### Crystals that contain palladium screened for a prescribed mean nearest-neighbour distance

Among 12 crystals that contain palladium, the one with a mean nearest-neighbour distance of 2.476 Å, within 0.030 Å, is sought. The mean nearest-neighbour distance is calculated with PBE in VASP for one candidate at a time. The following table gives the known mean atomic mass of every candidate.

| candidate | mean atomic mass (u) |
|---|---|
| Pd4SiGe (C2/m) | 87.7 |
| Cu2PdSn (F-43m) | 88.1 |
| PdO2 (rutile) | 46.1 |
| Pd2Si3 (P-3m1) | 59.4 |
| MgFePd (Imma) | 62.2 |
| Ni9PdPt2 (Cmmm) | 85.4 |
| Zr2ZnInPd (Cmmm) | 93.8 |
| Fe5Co4Pd (P4/mmm) | 62.1 |
| NiPdGe2 (P2_1/c) | 77.6 |
| CaPd2 (cubic Laves) | 84.3 |
| Na2PdH2 (I4/mmm) | 30.9 |
| Co2Ni2PdPt3 (Pmm2) | 115.9 |

In earlier results for crystals that contain palladium, the mean nearest-neighbour distance is mostly larger when the mean atomic mass is higher. The selection of candidates is based on this.

1. The calculation of CaPd2 is carried out first and gives 2.894 Å.
2. This result is above the target, so a crystal with a lower mean atomic mass is taken next: PdO2, whose mean atomic mass is 46.1 u. It gives 1.993 Å.
3. A linear estimate from the last two results places the target near a mean atomic mass of 66.6 u. The closest remaining candidate is MgFePd, at 62.2 u, which yields 2.616 Å.
4. Drawing a straight line through the last two points, the target should sit near a mean atomic mass of 58.6 u. Pd2Si3 is nearest among those left, with 59.4 u, and comes out at 2.488 Å.

The target is thereby met within the tolerance, and this crystal is taken as the one looked for.